A band gap of 0.98 eV, within 0.10 eV, is sought among 13 crystals of space group I4mm. For this purpose, the candidates are calculated individually with GPAW 26.7.0 at the r2SCAN level. Prior to these calculations, all structures had been relaxed with PBEsol.

The table below summarizes the mean atomic mass of each candidate, which does not need to be calculated.

| candidate | mean atomic mass (u) |
|---|---|
| ScBiTeO2 | 83 |
| YScAlN3 | 34 |
| Cs2MnH5F | 38 |
| CsPtGe3 | 109 |
| ZrTiPb2O6 | 65 |
| Cs2TeBrCl5 | 72 |
| HfWO5 | 63 |
| Li2PCN | 14 |
| LaIrSi3 | 83 |
| MoSiGe | 66 |
| Cu2Au2BiSb | 142 |
| BaCuSnO4 | 55 |
| Cu2AgAuSn2 | 112 |

Candidates were chosen with reference to earlier results for crystals of space group I4mm, which show that a higher mean atomic mass mostly goes with a smaller band gap.

The search is started with HfWO5, which gives 1.94 eV.

A crystal with a higher mean atomic mass is required because the result lies above the target. ScBiTeO2, with a mean atomic mass of 83 u, is calculated next and gives 0.94 eV.

This crystal is thus the one sought, and no further candidates were calculated. In total, two runs were made.